Finding the right net spin moment per atom among crystals of space group Pmmm

Task: among 8 crystals of space group Pmmm, find one with a net spin moment per atom of 0.69 μB to within 0.02 μB. Candidates are calculated one after another with LDA in Quantum ESPRESSO. All geometries had been relaxed with PBE before this step.

Earlier calculations give the density of states near the Fermi level for all candidates, collected in this table.

```
candidate  DOS within 0.2 eV of the Fermi level (states/eV per atom)
Fe2CoAu                                                        0.832
Co2NiPt                                                        1.180
Ni3Pd                                                          1.766
Co2NiPd                                                        1.233
MnZnNi2                                                        0.472
AlCo2Ni                                                        1.312
ZnFeNi2                                                        0.719
Ni3Pt                                                          1.680
```

The choice is guided by earlier results for crystals of space group Pmmm, where a higher density of states near the Fermi level mostly came with a smaller net spin moment per atom.

1. First candidate: ZnFeNi2, with a net spin moment per atom of 0.88 μB.
2. The last result is above the target, so the search moves to a higher density of states near the Fermi level. Fe2CoAu, with 0.832 states/eV per atom, gives 1.74 μB.
3. The result for Fe2CoAu goes against the guide, so there is more at play than density of states near the Fermi level. We keep going. Since the value exceeds the target, the next candidate is Ni3Pt, whose density of states near the Fermi level is higher at 1.680 states/eV per atom. Its result is 0.59 μB.
4. Too low, so we chose AlCo2Ni, with a lower density of states near the Fermi level of 1.312 states/eV per atom. It gives 0.68 μB.

So this crystal is the one the search was after. Done after four runs.